# Locating a crystal with a specified band gap among crystals of space group Cm that contain selenium

Target: a band gap of 0.954 eV, within 0.060 eV, among 9 crystals of space group Cm that contain selenium. Candidates are calculated sequentially with PBEsol in GPAW. Values of formation energy from earlier calculations are available for all candidates:

```
candidate       formation energy (eV/atom)
Sn2Sb2Te4Se                        -0.1710
Mg5HgTe2Se3S                       -0.9411
Mn2CuBiSe4                         -0.1988
Mg2ZnHgSe4                         -0.8124
Hg6Te5Se                           -0.1780
Zn3Al3SbAs2Se3                     -0.4877
Mn2CuSbSe4                         -0.1666
Zn4Pb4SeS7                         -0.6005
Mn2CuAsSe4                         -0.1267
```

In earlier results for crystals of space group Cm that contain selenium, crystals whose formation energy is higher mostly have a band gap that is smaller. This trend steers the search.

We begin with Hg6Te5Se, which gives 0.000 eV. The result lies below the target. We therefore move to a lower formation energy and try Zn4Pb4SeS7 (-0.6005 eV/atom), which gives 1.686 eV. From the last two results, a linear estimate places the target at about -0.4171 eV/atom in formation energy. Among those left, Zn3Al3SbAs2Se3 is nearest, with -0.4877 eV/atom, and returns 0.898 eV. This is the crystal the search was looking for, so it ends here.